Which of the 10 crystals that contain nitrogen has an effective electron mass within 0.03 mₑ of 0.13 mₑ? I calculated the candidates in turn with AM05, using VASP. The geometries used here come from an earlier relaxation with PBEsol.

The band gap of each candidate is known from earlier calculations and is listed below.

```
candidate   structure  band gap (eV)
Si3Ge3N8          P-6           3.15
Si3Ge3N8           C2           3.00
Si5GeN8          R-3m           2.37
Al2GaN3        P6_3mc           3.24
Y3Ga2InN6        P3m1           1.03
YScGaInN4         R3m           0.93
AlIn2BN4           Cm           0.69
GeSn2N4        P2_1/m           0.63
ScAl2GaN4        P3m1           2.88
Sc2Al2GaN5       Imm2           2.52
```

Among crystals that contain nitrogen, a larger band gap has generally gone together with a larger effective electron mass in earlier results. The selection here is guided accordingly.

1. For the first candidate, Si5GeN8, the effective electron mass comes out as 0.33 mₑ.
2. The value is too high. Moving to a smaller band gap, the next candidate was Y3Ga2InN6, with 1.03 eV, and it gave 0.20 mₑ.
3. That is too high, so the next candidate should have a smaller band gap: AlIn2BN4, at 0.69 eV. It gave 0.17 mₑ.
4. Since the result is above the target, I chose a crystal with a smaller band gap, namely GeSn2N4 (0.63 eV), which gave 0.14 mₑ.

The result agrees with 0.13 mₑ, which identifies this crystal as the one sought.